**A survey of films with (110) faces in pursuit of a target ionisation energy**

Calculations with PBEsol in VASP 6.6.1 are used to identify which of 12 films with (110) faces reaches an ionisation energy of 5.73 eV, within 0.20 eV. The candidates are treated one at a time. The following table gives the band gap for every candidate, taken from earlier calculations.

```
candidate       crystal structure    film  band gap (eV)
LiAlF4(110)                 P-43m  11.7 Å          6.506
Sc2GaInN4(110)             P4/mmm   9.0 Å          0.259
Li3Sb(110)                  Fm-3m  11.5 Å          0.869
LaNiBi(110)          half-Heusler   4.7 Å          0.588
Ba2LiReO6(110)              Fm-3m   8.6 Å          1.570
Zn2SiO4(110)                I-42d  12.4 Å          2.210
InAlN2(110)                 I-42d   5.0 Å          0.706
K4NiPtH4(110)              P4/mmm   8.5 Å          0.208
MgVO3(110)                   Cmcm  18.6 Å          0.427
Pb4TeSe2S(110)               P4mm  15.4 Å          0.360
LiCl(110)               rock salt   3.6 Å          5.246
CdS(110)              zinc blende   8.3 Å          1.666
```

Previous results for films with (110) faces reveal that the band gap and the ionisation energy tend to rise together, those with a larger band gap mostly having a higher ionisation energy. This helps to narrow the search.

Calculated first, LaNiBi(110) has an ionisation energy of 3.28 eV. Too low, then. Moving to a larger band gap leads to Zn2SiO4(110) (2.210 eV), for which the calculation returns 7.73 eV. The target should lie near a band gap of 1.481 eV, by a straight line through the last two results. Ba2LiReO6(110) has 1.570 eV, the nearest value left. The calculation gives 5.61 eV. That matches the target of 5.73 eV, so this crystal is the one being looked for.